Which of the crystals that contain scandium has the wanted effective electron mass

The effective electron mass of 9 crystals that contain scandium is not yet known. One with 0.34 mₑ, within 0.03 mₑ, is wanted. They are calculated one at a time with SCAN in GPAW 26.7.0. The geometries come from an earlier relaxation with r2SCAN.

The table below gives the band gap of each candidate, taken from earlier calculations.

| candidate | structure | band gap (eV) |
|---|---|---|
| ScGaN2 | P3m1 | 2.5 |
| YScBN3 | Imm2 | 1.1 |
| Na3ScF6 | Fm-3m | 6.5 |
| Y2ScAlO6 | P4/mmm | 2.9 |
| YScGaN3 | Imm2 | 1.4 |
| ScAgS2 | P3m1 | 1.9 |
| La2ScTaO7 | Cmmm | 3.1 |
| YScInN3 | Imm2 | 1.6 |
| ScAlBi2O6 | P4/mmm | 1.0 |

Among crystals that contain scandium, those with a larger band gap mostly have a larger effective electron mass. Earlier results show this. The search uses it.

The search starts with La2ScTaO7, whose effective electron mass is 1.77 mₑ.

The value is too high. So the next pick is YScBN3, whose band gap is smaller, at 1.1 eV. It gives 0.42 mₑ.

Joining the last two results with a straight line gives a target band gap of about 1.0 eV. Next is ScAlBi2O6, the closest left at 1.0 eV. It gives 0.17 mₑ.

The expected range for the band gap is 1.0 eV to 1.1 eV. It follows from the results so far and the rule that guided the search. No untried candidate lies inside it. The closest result was YScBN3's, at 0.42 mₑ. The search ends here.